## Identifying, among crystals that contain copper, a crystal with the required longitudinal speed of sound

Calculations with MACE 0.3.16, using MACE-MPA-0, are performed candidate by candidate in order to find which of 9 crystals that contain copper has a longitudinal speed of sound of 5.150 km/s, within 0.060 km/s.

The table below lists the volume per atom of each candidate, taken from calculations carried out previously.

| candidate | structure | volume per atom (Å³) |
|---|---|---|
| CoCu | Amm2 | 11.429 |
| CuAgO | Cmme | 15.765 |
| Mg2GaCuTe4 | I-42m | 31.488 |
| Co5CuAg6 | P3m1 | 14.811 |
| NiCu6 | C2/m | 11.851 |
| Ni3Cu2Sn2 | C2/m | 16.241 |
| Cu2AgPt | P4mm | 14.420 |
| CuRu | P4/mmm | 12.988 |
| MnCo2Ni2CuPt2 | P4/mmm | 12.775 |

Earlier results for crystals that contain copper show that those with a larger volume per atom mostly have a lower longitudinal speed of sound, and this guides the choice of candidate.

The first candidate is CuAgO, whose longitudinal speed of sound comes out at 3.390 km/s. The next candidate, CoCu, has a smaller volume per atom, namely 11.429 Å³, since the last result was too low. Its value is 5.149 km/s. This crystal therefore meets the requirement, and the search is complete.